Target: a density of 6.31 g/cm³ for Sb2Te3 (R-3m), within 0.01 g/cm³. The biaxial strain in the (0001) plane is varied. Runs use r2SCAN+D3(BJ) in VASP. Runs are available only at -2, -1, 0, +1 and +2 %.

At 0 %, the first run gives 6.36 g/cm³. So far the value is too high. The search moves to +2 % because stretching a crystal usually lowers its density. Result: 6.26 g/cm³.

A linear estimate from the last two runs puts the target at about +1.0 %. The next run is at +1 %, the nearest setting. Result: 6.31 g/cm³. This is within the tolerance. The search ends.